## Finding the biaxial strain in the (0001) plane that gives Ca2AsCl (P3m1) a chosen volume per atom

The question is: what biaxial strain in the (0001) plane brings the volume per atom of Ca2AsCl (P3m1) to 29.14 Å³, to within 0.09 Å³? The calculations use PBE+D3 in SIESTA. Runs can be done at -1.5, 0, +1.5 and +3 %, and at no other setting.

Starting at 0 %, the calculation gives 29.76 Å³.

At this point the result is too high. It is known that stretching a crystal usually gives it more volume. Applying this, the next setting is -1.5 %, and the run gives 29.17 Å³.

The result meets the target of 29.14 Å³ within the tolerance. The search stops here.